The task is to tune the pressure for YAl2 (cubic Laves) until its lattice parameter a is 7.7935 Å, give or take 0.0030 Å. Each run is an r2SCAN calculation in VASP. Only 0, 0.5, 1 and 2 GPa can be used as settings.

The search begins at 0 GPa, where the value is 7.8502 Å. The current result is too high. We know that pressure usually shortens the lattice parameters. So we move to 0.5 GPa. The result there is 7.8352 Å. The linear estimate from the last two runs is about 1.89 GPa. We take 2 GPa, the closest available setting. The result is 7.7919 Å. That is close enough to 7.7935 Å. We stop here.